Which biaxial strain in the (010) plane brings the density of NiAg2Pd (Pmmm) to 9.937 g/cm³? We accept results within 0.006 g/cm³. Each run is done with VASP 6.6.1 at the RPBE level. Runs are only possible at -0.8, 0, +0.8 and +1.6 %.

We start at 0 %. The result is 9.887 g/cm³.

So far the result is too low. From physics, stretching a crystal usually lowers its density. The next setting is chosen on the side this points to. -0.8 % gives 9.933 g/cm³. This value is close enough to the target of 9.937 g/cm³. The search took two runs.